# Adjusting biaxial strain in the (110) plane in ZnGeP2 (I-42d) until the mean nearest-neighbour distance matches the target

I am searching for the biaxial strain in the (110) plane that brings the mean nearest-neighbour distance of ZnGeP2 (I-42d) to 2.3238 Å, within 0.0010 Å. Each run is an r2SCAN calculation in the unnamed plane-wave code. For this, I am restricted to runs at -1, -0.5, 0, +0.5 and +1 %.

I started at 0 % and got 2.3402 Å.

So far the result is too high. I know that stretching a crystal usually moves its atoms apart, so the next setting to try was -1 %. It gave 2.3244 Å. This is within tolerance, so the search ends after two runs.